Matching a chosen maximum zone-centre phonon frequency without LO shift within crystals of space group C2/m that contain molybdenum

The search covers 8 crystals of space group C2/m that contain molybdenum, looking for a maximum zone-centre phonon frequency without LO shift of 273.06 cm⁻¹ give or take 20.00 cm⁻¹. Each candidate is calculated in turn, with PET-OMat-S in UPET. Values of mean nearest-neighbour distance for the candidates come from earlier calculations and are given below.

```
candidate	mean nearest-neighbour distance (Å)
HfTiMo2Si4	2.54
Mo3Si4Ge2	2.61
Ta2W2Mo3	2.75
W3MoSi8	2.61
Zr2TaMoC4	2.25
TiNbMo2O8	2.01
TaMo3N2	2.12
Nb2W3Mo2	2.77
```

For crystals of space group C2/m that contain molybdenum, earlier results link a larger mean nearest-neighbour distance with a lower maximum zone-centre phonon frequency without LO shift in most cases. That trend steers the choice of candidate.

The search starts with HfTiMo2Si4, whose maximum zone-centre phonon frequency without LO shift comes out at 438.52 cm⁻¹. That is too high, so next comes a crystal with a larger mean nearest-neighbour distance: Nb2W3Mo2, at 2.77 Å. It gives 262.84 cm⁻¹. This is the crystal in question, and the search ends.